This study searches for the biaxial strain in the (11-20) plane that brings the volume per atom of Zn4SeS3 (P3m1) to 21.351 Å³, to within 0.020 Å³, using CHGNet 0.3.0 calculations in the chgnet package. Runs can be performed at 0, +0.5, +1 and +1.5 %, and at no settings in between.

The search begins at 0 %, with a result of 21.021 Å³. At this point the result is too low. It is known that stretching a crystal usually gives it more volume. This points the search toward +1 %, where the value is 21.229 Å³. A straight line through the last two runs reaches the target at about +1.59 %. The nearest available setting is +1.5 %, which gives 21.340 Å³. This meets the target of 21.351 Å³ within the tolerance, so the search stops after three runs.